Searching among crystals of four elements for a set value of effective hole mass

The question is which of 13 crystals of four elements has an effective hole mass of 0.35 mₑ, within 0.06 mₑ. The effective hole mass is calculated one candidate at a time with r2SCAN+rVV10 in VASP. The crystal structures were relaxed beforehand with r2SCAN.

For each candidate, the minimum direct gap is already available from earlier calculations. These values are collected in the following table.

| candidate | minimum direct gap (eV) |
|---|---|
| Al2In6AsP7 (P3m1) | 1.4 |
| Zn4PbTe4Se (R3m) | 1.0 |
| La2LuAl3O9 (P-3m1) | 4.1 |
| Ga2CuAuS4 (I-4) | 0.8 |
| ZrSiSn2O6 (Amm2) | 2.3 |
| KLaZr2O6 (I-42m) | 4.2 |
| BaZrAl2O6 (P2_1/c) | 4.6 |
| ZnCd5SeS5 (P2) | 1.5 |
| ZrSiGe2O6 (Amm2) | 3.4 |
| Zr2NiPtGe2 (P-4m2) | 0.8 |
| CsLuBr2Cl2 (R3m) | 4.9 |
| ZnPbSeS (P3m1) | 1.3 |
| NaHf2BiO6 (R3) | 3.7 |

Earlier results for crystals of four elements show that those with a larger minimum direct gap mostly have a larger effective hole mass. This trend guides the choice of candidates. Candidate one is Al2In6AsP7. Its calculated effective hole mass is 0.26 mₑ. This is too low. A crystal with a larger minimum direct gap is next: ZnCd5SeS5, with 1.5 eV. It gives 0.35 mₑ. This matches the target of 0.35 mₑ within the tolerance. It is the crystal that was sought.